I want the strain along [0001] under uniaxial stress that brings the volume per atom of RuBiO3 (R3c) to 12.779 Å³, within 0.009 Å³, and I find it through SevenNet-l3i5 calculations in SevenNet. Only the following settings can be used for a run: -1.5, -0.75, 0, +0.75 and +1.5 %.

My first run is at 0 % and gives 12.805 Å³.

So far the result has been too high. Stretching a crystal usually gives it more volume, which is why I chose -0.75 % for the next run. The result was 12.762 Å³. No setting meets the target. Settings -0.75 % and 0 % are neighbours, and 12.779 Å³ falls between their results, yet both miss by more than the tolerance. I report -0.75 % as the closest, at 12.762 Å³, and note that linear interpolation puts the target near -0.45 %.